It is to be determined which of 16 films that contain magnesium reaches an ionisation energy of 5.3 eV, with a tolerance of 0.1 eV. The calculations are run one candidate at a time in GPAW 26.7.0, with LDA. Prior to these calculations, the structures were relaxed with r2SCAN. The band gap of each candidate, known from earlier calculations, is listed in the table below.

```
candidate          crystal structure    film  band gap (eV)
MgCd2Te2Se(11-20)               P3m1   6.7 Å           1.67
MgZn2Te3(11-20)                 P3m1   8.7 Å           1.87
MgZn2CdS4(010)                    Cm   9.8 Å           2.25
MgO(11-20)                  wurtzite  16.5 Å           3.10
MgZnO2(11-20)                  P-6m2   5.2 Å           1.33
Mg2SeS(100)                     Pmmn   3.8 Å           1.82
MgBe2As2(11-20)                P-3m1   3.8 Å           1.91
MgBeSe2(11-20)                  P3m1  11.6 Å           2.78
Mg5ZnO6(010)                    Cmmm  12.7 Å           2.43
Mg2Si(111)              antifluorite   3.7 Å           0.71
MgSiO3(001)                     C2/c   7.4 Å           3.13
MgHf2O5(001)                    Cmcm  10.4 Å           3.58
MgPbTeSe(11-20)                  R3m   6.4 Å           0.69
MgPbS2(010)                     Pmmn  17.1 Å           1.32
MgC2(001)                     I4/mmm  16.9 Å           1.87
MgGeO2(001)                     Pnma  15.1 Å           1.52
```

Among films that contain magnesium, a larger band gap has mostly been found together with a higher ionisation energy in earlier results. The choice of the next candidate was guided by this.

The first candidate is MgCd2Te2Se(11-20), for which 5.7 eV is obtained. The result is above the target. MgPbS2(010), whose band gap is smaller (1.32 eV), is calculated next, and 4.8 eV is obtained. The linear estimate from the last two results is a band gap of about 1.51 eV. The remaining candidate nearest to that is MgGeO2(001), at 1.52 eV, and it gave 5.5 eV. Fitting a straight line to the last two results gives a band gap of about 1.46 eV. So MgZnO2(11-20) is next, at 1.33 eV. Its result is 5.3 eV. This crystal is therefore the one that was sought, and the search ends after four runs.